### Matching a wanted maximum atomic spin moment within films that contain nickel: a computational search

Among 9 films that contain nickel, we look for a maximum atomic spin moment of 4.013 μB, allowing 0.100 μB. Candidates are calculated one after another with LDA in SIESTA 5.4.2. We used structures previously relaxed at the PBE level. Earlier calculations give the density of states near the Fermi level of each candidate, listed below.

| candidate | crystal structure | film | DOS within 0.2 eV of the Fermi level (states/eV per atom) |
|---|---|---|---|
| Ni2CuIr(110) | Pmmm | 4.2 Å | 1.636 |
| Ni2Pd(101) | I4/mmm | 10.3 Å | 1.916 |
| FeNi(10-10) | R-3m | 4.4 Å | 1.206 |
| FeCoNi2B2(110) | Fmm2 | 5.4 Å | 0.982 |
| CoNi3B2(110) | Fmm2 | 7.3 Å | 0.955 |
| MnNiAs(110) | half-Heusler | 6.0 Å | 0.498 |
| Ni2AuIr(110) | Pmmm | 8.7 Å | 1.718 |
| CoNi2(11-20) | – | 8 Å, Co at the surface | 1.679 |
| Ni5Pt(110) | Pmmm | 8.4 Å | 1.828 |

We are guided by a trend from earlier results for films that contain nickel: a higher density of states near the Fermi level mostly comes with a smaller maximum atomic spin moment.

The first result, for FeNi(10-10), is 2.942 μB. Since the value falls short, we try CoNi3B2(110), whose density of states near the Fermi level is lower at 0.955 states/eV per atom. It gives 0.906 μB. For CoNi3B2(110), the value went the wrong way despite its density of states near the Fermi level, which shows that other factors matter too. The search goes on. Since the value falls short, we try MnNiAs(110), whose density of states near the Fermi level is lower at 0.498 states/eV per atom. It gives 3.978 μB. This is the crystal we were after, which completes the search.